## Screening point defects in crystals that contain arsenic for a target change in volume per atom

We are looking for a crystal among 13 point defects in crystals that contain arsenic whose change in volume per atom is 1.3 %, to within 0.1 %. Each candidate is calculated with r2SCAN in the unnamed plane-wave code, one after the other. The table below lists the distance to the site's neighbours of each candidate, taken from earlier calculations.

```
candidate   crystal structure                                                             defect  mean distance to neighbours (Å)
In4Sb3As                P-43m                                         Hg-doped, cell of 32 atoms                            2.767
BaCu4As2                 R-3m                                         Si-doped, cell of 28 atoms                            2.477
GaIn3As2N2              P-4m2                                                           12.5% Sn                            2.566
In4AsP3                 P-43m                                         Si-doped, cell of 32 atoms                            2.564
Al2Ga2As3P              P-4m2                                          C-doped, cell of 32 atoms                            2.015
Al6SbAs5                 P3m1                                         Hg-doped, cell of 48 atoms                            2.614
AlAs              zinc blende                                                            3.7% Bi                            2.640
AlInBiAs                  R3m                                         Se-doped, cell of 28 atoms                            2.740
ThSc3As4                Pm-3m                                                             25% Sn                            2.887
Fe2As                  P4/nmm                                         Pt-doped, cell of 24 atoms                            2.662
In5As2P3                   Cm                                                             25% Si                            2.584
Ga2InSbAs2               Imm2  Zn-doped, −1% biaxial strain in the (001) plane, cell of 30 atoms                            2.497
GaAs                 wurtzite                                          S-doped, cell of 48 atoms                            2.484
```

A useful guide comes from earlier results for point defects in crystals that contain arsenic: where the distance to the site's neighbours is larger, the change in volume per atom is mostly larger as well.

The first candidate is Zn-doped Ga2InSbAs2, and its change in volume per atom comes out as -0.3 %. Since the value is too low, we picked AlAs with 3.7% Bi, which has a larger distance to the site's neighbours of 2.640 Å. The result is 1.3 %. The result lies close enough to 1.3 %, which makes this crystal the one we wanted. The search ended after two runs.